Finding a crystal with a given band gap among crystals that contain tin

We seek a crystal among 12 crystals that contain tin with a band gap of 3.58 eV, within 0.20 eV. The band gap is computed for one candidate at a time. The calculations use HSE06@PBE in GPAW. The geometry of each crystal was first relaxed with PBEsol. We already know the mean atomic mass of every candidate. The table lists these values.

| candidate | structure | mean atomic mass (u) |
|---|---|---|
| SiGe2SnO8 | Cmmm | 35.00 |
| MgZnSn2O6 | Cm | 42.31 |
| SnO2 | Imma | 50.24 |
| WSnO4 | Pnna | 61.09 |
| Ba2ZrSnO6 | Fm-3m | 58.06 |
| PtSn3Se2S6 | R-3m | 75.13 |
| GeSnSe4 | I-4 | 84.54 |
| ZrSnN2 | Ima2 | 59.49 |
| HfGeSn2N4 | Cm | 68.07 |
| Si3Ge2SnN8 | C2/m | 32.88 |
| Si2GeSnO8 | C2 | 31.29 |
| Mg2GeSn5O8 | Pm | 52.67 |

The choice rests on earlier results for crystals that contain tin. There, a higher mean atomic mass mostly comes with a smaller band gap. The search begins with MgZnSn2O6. It gives 3.34 eV. Too low. The next candidate needs a lower mean atomic mass. We take SiGe2SnO8, at 35.00 u. The result is 3.69 eV. This crystal meets the target of 3.58 eV. The search stops here.